## Crystals of space group P3m1 screened for a given band gap

Calculations with LDA in GPAW were made, one candidate at a time, to find which of 9 crystals of space group P3m1 had a band gap of 4.51 eV within 0.10 eV. Relaxation of the structures had been done with PBEsol, ahead of the calculations listed here.

The table below lists the known mean atomic mass of each candidate.

```
candidate   mean atomic mass (u)
Ga3PN2                     44.69
AlInSbN                    69.39
Mg3Cd3SeS5                 54.12
Ga3AsN2                    52.02
Al2GaAs3                   58.08
ZrSiGe2O8                  32.71
ZrSi3O8                    25.29
Ga3SbN2                    59.82
Mg4SiSnO8                  26.57
```

Earlier results for crystals of space group P3m1 showed that those with a higher mean atomic mass mostly had a smaller band gap. This guided the choice of candidates.

First, Mg3Cd3SeS5 was calculated: 1.46 eV. The result was too low. Next came Mg4SiSnO8, with a lower mean atomic mass of 26.57 u, which gave 2.90 eV. Being too low, the result pointed to a lower mean atomic mass. ZrSi3O8 (25.29 u) was calculated next and gave 4.57 eV. This was the crystal that was sought, and the search stopped after three runs.